### Selecting a crystal with a target minimum direct gap from crystals that contain cadmium

Calculations with PBE in FLEUR MaX-R8.1 are used to search 11 crystals that contain cadmium for one whose minimum direct gap comes to 3.56 eV, allowing a deviation of 0.08 eV, with one candidate calculated at a time. The calculations start from crystal structures that had already been relaxed with PBE+D3(BJ). For all candidates the mean atomic mass is known in advance, as the following table shows.

| candidate | mean atomic mass (u) |
|---|---|
| CdCl2 (CdI2 type) | 61 |
| CdHgCl4 (C2/m) | 76 |
| CdI2 (P3m1) | 122 |
| CdCl2 (fluorite) | 61 |
| ZnCdCl4 (P2/m) | 53 |
| CdI2 (P-3m1) | 122 |
| CdHgBr4 (P-4m2) | 105 |
| CdHgI4 (C2/m) | 137 |
| CdCl2 (P-4m2) | 61 |
| CdCl2 (R-3m) | 61 |
| CaMgCd2Cl8 (P2/m) | 48 |

Previous results for crystals that contain cadmium suggest an opposing trend: where the mean atomic mass is higher, the minimum direct gap is mostly smaller, and the search draws on this. The search opens with CdI2 (P-3m1), for which the minimum direct gap comes to 2.31 eV. With the value too low, the next choice is CdHgCl4, which has a lower mean atomic mass of 76 u and gives 2.55 eV. Since this is too low, a crystal with a lower mean atomic mass is taken next: CaMgCd2Cl8, with a mean atomic mass of 48 u, which gives 3.82 eV. A linear estimate from the two latest results gives a mean atomic mass of about 54 u for the target, and ZnCdCl4, which at 53 u comes nearest among the remaining crystals, gives 3.69 eV. Since this is too high, a crystal with a higher mean atomic mass is taken next: CdCl2 (CdI2 type), with a mean atomic mass of 61 u, which gives 3.61 eV. This crystal thus meets the target of 3.56 eV, which concludes the search.